For In2O3 (R-3c), the share of In replaced by Ga is sought at which the band gap comes to 2.1 eV within 0.1 eV. The runs use PBE in GPAW 26.7.0. All structures come from an earlier relaxation with PBEsol. Calculations are available only at the following settings: 0, 25, 50, 75 and 100 %.

The run at 25 % comes first and gives 1.3 eV.

The result lies below the target, and one run cannot show which way to move. The run at 50 % gives 1.7 eV.

A straight line through the two latest runs gives about 75 %. Rounded to the nearest setting, 75 %, the run yields 2.1 eV.

The result meets the target of 2.1 eV within the tolerance, so no further run is needed. The search took three runs.